**Matching a desired Debye temperature within a set of crystals of space group P4/mmm**

Which of 16 crystals of space group P4/mmm has a Debye temperature of 259.2 K, within 10.0 K? We answer this by calculating candidates one by one with MACE-MPA-0 in MACE 0.3.16. The candidates and their known mean atomic mass are these:

| candidate | mean atomic mass (u) |
|---|---|
| Fe8Co7Ni | 57 |
| FeCoNi5Pd | 64 |
| GaInTe2 | 110 |
| InPbS2 | 97 |
| BaPdO2 | 69 |
| Ba2TaNbO6 | 64 |
| CrIr | 122 |
| BaSrBi5Sb | 174 |
| Sr2VBiO6 | 53 |
| NiRu | 80 |
| BaSrTa2O6 | 68 |
| V2MnFe | 53 |
| TaAlCo2 | 81 |
| Ti2CoCu | 55 |
| Y3Zn2Ag | 84 |
| SrZnO2 | 46 |

Since earlier results for crystals of space group P4/mmm show that a higher mean atomic mass mostly goes with a lower Debye temperature, this trend serves as a guide in the search.

1. Starting with BaPdO2, we obtain 319.2 K.
2. This is too high, so we turn to a crystal with a higher mean atomic mass: Y3Zn2Ag, with 84 u. It gives 268.6 K.

The result agrees with 259.2 K within the tolerance, so this is the crystal that was sought.